## Finding the biaxial strain in the (0001) plane at which KNbO3 (R3m) has the desired band gap

The aim is to find the biaxial strain in the (0001) plane at which the band gap of KNbO3 (R3m) comes to 4.201 eV, within 0.009 eV. Calculations with HSE06@PBE in GPAW are used for this. Before these calculations, the structures were relaxed with PBE, which is not the method used here. Runs may be made at -0.8, 0, +0.8 and +1.6 %. No other settings are possible.

At 0 %, the first calculation yields 4.266 eV.

The value is too high, but a single run does not indicate the direction. A second run at −0.8 % gives 4.204 eV. This value meets the tolerance, and no further runs are needed.